# A search over the biaxial strain in the (100) plane for a chosen mean nearest-neighbour distance of Ge3Sn (P-4m2)

For Ge3Sn (P-4m2), the goal is a mean nearest-neighbour distance of 2.513 Å within 0.002 Å, and GFN1-xTB calculations in tblite are used to find the biaxial strain in the (100) plane that achieves it. Because the runs could be performed only at -2, -1, 0, +1 and +2 %, the search for the wanted value is restricted to these settings.

Starting at 0 %, the calculation returns 2.533 Å.

The value so far was too high. Because stretching a crystal usually moves its atoms apart, the next run used −2 %, which gave 2.512 Å.

This lies within the tolerance, so the search ends here.

An interpolation between the runs places an exact value of 2.513 Å at roughly −1.90 %.